Finding a crystal with a wanted formation energy among crystals of space group C2/m

We want to find, among 11 crystals of space group C2/m, one with a formation energy of -2.807 eV/atom give or take 0.090 eV/atom. Each candidate is calculated in turn using the unnamed code with r2SCAN+D3(BJ). Each candidate's mean nearest-neighbour distance is known from previous calculations and is listed below.

| candidate | mean nearest-neighbour distance (Å) |
|---|---|
| Sc4InN5 | 2.2178 |
| TiZnO3 | 1.9153 |
| Ga2S5 | 2.2687 |
| Ba3MoO6 | 2.1401 |
| Al2Ga2SiO8 | 1.7678 |
| Pt2Sn3S10 | 2.4661 |
| HfTeSe | 2.7361 |
| ZrTiS4 | 2.4562 |
| NbBr3O | 2.3437 |
| BiSbS3 | 2.5397 |
| HfSnSeS3 | 2.5633 |

Previous results for crystals of space group C2/m show formation energy mostly increasing with mean nearest-neighbour distance, so the candidates are chosen with that in mind.

Our first calculation is for BiSbS3, with a result of -0.378 eV/atom. That is too high, so we move to a crystal with a smaller mean nearest-neighbour distance: Al2Ga2SiO8, at 1.7678 Å. It gives -2.734 eV/atom. That matches -2.807 eV/atom within the tolerance, so this crystal is the one, found after two runs.